Calculations at the Stillinger-Weber level with LAMMPS 22 Jul 2025 were used to find the biaxial strain in the (111) plane for which the density of ZnSe (zinc blende) equals 5.20 g/cm³ to within 0.01 g/cm³. The search is limited to the values 0, +1, +2 and +3 %, at which calculations can be performed.

The first calculation, performed at 0 %, yielded 5.26 g/cm³.

The value obtained so far was too high. Since stretching a crystal usually lowers its density, the search moved to +1 %, which gave 5.20 g/cm³. This is within the tolerance, and the search was therefore ended.